### AlNiCu2 (F-43m): setting the minimum optical phonon frequency by changing the pressure

At which pressure does the minimum optical phonon frequency of AlNiCu2 (F-43m) reach 181 cm⁻¹, within 1 cm⁻¹? Calculations with PBEsol in VASP 6.6.1 answer this. Only the values 0, 1.5, 3 and 6 GPa can be sampled in the calculations.

The starting point is 0 GPa. It gives 174 cm⁻¹.

Run one used the outermost setting, and the value came out too low. The remaining settings are all on one side. The search moved to 3 GPa. This run gave 181 cm⁻¹. This meets the target of 181 cm⁻¹ within the tolerance. The search ends.